We sought the biaxial strain in the (0001) plane at which the mean nearest-neighbour distance of GeTe (R3m) reaches 2.885 Å to within 0.002 Å, using PBE calculations in the unnamed code. Runs are available at 0, +0.75, +1.5 and +2.25 % and at no other settings.

We began at 0 %, which yielded 2.851 Å. The current result was too low, and given that stretching a crystal usually moves its atoms apart, the appropriate next setting was +0.75 %. This run returned 2.862 Å.

A straight line through the last two points reaches the target at about +2.32 %. The nearest available setting is +2.25 %, which gave 2.885 Å. The result is within the tolerance, and no further runs were needed. In total the search took three runs.